Adjustment of share of Hf replaced by Nb toward a set lattice parameter c for ZrHfCN (P3m1)

At which share of Hf replaced by Nb does the lattice parameter c of ZrHfCN (P3m1) come to 5.5020 Å, within 0.0030 Å? This was answered with PBE calculations in CP2K. Runs were possible only at 0, 33.3, 66.7 and 100 %.

A first calculation at 100 % returned 5.4855 Å.

Run 1, at the end of the range, fell short of the target. The search therefore continued on the one remaining side with 66.7 %, which gave 5.5019 Å. That met the target of 5.5020 Å within the tolerance, which closed the search.